The task is to find the thickness of a film with (100) faces that brings the density of states near the Fermi level of NbSiAs (P4/nmm) to 0.50 states/eV per atom. A deviation of up to 0.02 states/eV per atom is accepted. We use PBE in VASP. Before these calculations, the structures were relaxed with a different method, PBEsol. Only the settings 5.2, 6.9, 8.7 and 10.4 Å are available for runs.

First, a run at 10.4 Å. It gives 0.41 states/eV per atom. The search started from an extreme setting. That run gave a value that was too low. All remaining settings therefore lie on one side. The next choice was 6.9 Å, which gave 0.60 states/eV per atom. The target falls between the values at 6.9 Å and 10.4 Å. A run at 8.7 Å, in between, gives 0.49 states/eV per atom. The result lies within the tolerance. No further runs are needed.